**Finding the thickness of a film with (11-20) faces that gives MgS (wurtzite) a chosen ionisation energy**

We want the thickness of a film with (11-20) faces that brings the ionisation energy of MgS (wurtzite) to 6.69 eV, to within 0.02 eV. Calculations with r2SCAN+D4 in VASP 6.6.1 are used to find it. The geometries used here come from an earlier relaxation with HSE06. The available settings are 6, 10.1, 14.1 and 18.1 Å. Calculations at any other setting cannot be requested.

We start at 6 Å and obtain 6.41 eV. With the first result too low and the first setting already at the edge of the range, there is only one direction left to search. Running 14.1 Å next gives 6.77 eV. The runs at 6 Å and 14.1 Å fall on either side of the target. At 10.1 Å, which lies between them, the result is 6.70 eV. This meets the target within the tolerance, and the search is complete after three runs.

All runs described so far are summarized below, listed in the order they were performed.

| thickness (Å) | ionisation energy (eV) |
|---|---|
| 6 | 6.41 |
| 14.1 | 6.77 |
| 10.1 | 6.70 |